Pressure as a handle on the density of KLiTa2O6 (R3)

The question here is which pressure brings the density of KLiTa2O6 (R3) to 6.97 g/cm³, with a tolerance of 0.03 g/cm³. The runs were done with PBE in SIESTA 5.4.2. Only the settings 0, 3, 6 and 9 GPa are available for runs.

The first run, at 0 GPa, gives 6.56 g/cm³. The value so far is too low. Since pressure raises the density, the next run uses 6 GPa, which gives 6.99 g/cm³. This is within the tolerance, so the search ends here.